### Finding the share of Ge replaced by Sn that gives Si2Ge (I-4m2) a chosen volume per atom

The question is which share of Ge replaced by Sn brings the volume per atom of Si2Ge (I-4m2) to 23.535 Å³, within 0.200 Å³. Calculations with r2SCAN in VASP answer it. The set of possible settings is limited to 0, 25, 50, 75 and 100 %.

The first run, at 100 %, gives 24.609 Å³. The first setting lay at the edge of the range. The resulting value was too high. The search could only continue in one direction. It continued with 75 %. The value there is 23.625 Å³. This matches the target within the tolerance. The search ends here.